Here the biaxial strain in the (001) plane is varied until the calculated band gap of GaN5O14 (I-4) lies within 0.009 eV of 1.975 eV. All runs use r2SCAN+D3(BJ) in VASP 6.6.1. Runs are possible only at the following settings: 0, +1.5, +3 and +4.5 %.

At 0 %, the starting point, the result is 2.039 eV. With the starting setting at the edge of what is available and its result above the target, the search can only proceed in one direction. It moves to +3 %, where the calculation returns 1.914 eV.

From the last two points, a linear estimate places the target at roughly +1.5 %. The run at +1.5 %, the closest setting on offer, returns 1.979 eV. The result is within the tolerance, so the workflow accepts it and stops the search.

The table below lists every run described above, in the order in which it was made.

| strain (%) | band gap (eV) |
|---|---|
| 0 | 2.039 |
| 3 | 1.914 |
| 1.5 | 1.979 |